**Finding the pressure that gives SnPb6S7 (R-3m) a chosen volume per atom**

We look for the pressure that brings the volume per atom of SnPb6S7 (R-3m) to 27.2 Å³, within 0.1 Å³, using PBE calculations in SIESTA 5.4.2. Only the settings 0, 1.5, 3 and 4.5 GPa are available for runs.

At 1.5 GPa the first run gives 26.5 Å³. The result so far is too low. As pressure lowers the volume per atom, the search moves to 0 GPa, which yields 27.1 Å³. The result is close enough to 27.2 Å³, and the search is complete after two runs.